### Adjusting the pressure to obtain a chosen lattice parameter c for In4Cu (C2/m)

The aim of this part is to find the pressure at which the lattice parameter c of In4Cu (C2/m) reaches 11.877 Å, to within 0.010 Å, using PBEsol calculations in VASP 6.6.1. Only the settings 0, 1.5, 3 and 6 GPa were available for the runs.

I started with a run at 0 GPa, which gives 12.042 Å. It is known that pressure usually shortens the lattice parameters. As the current value was too high, this pointed towards 3 GPa, and that run returned 11.883 Å. That is within the tolerance, so this run concluded the search.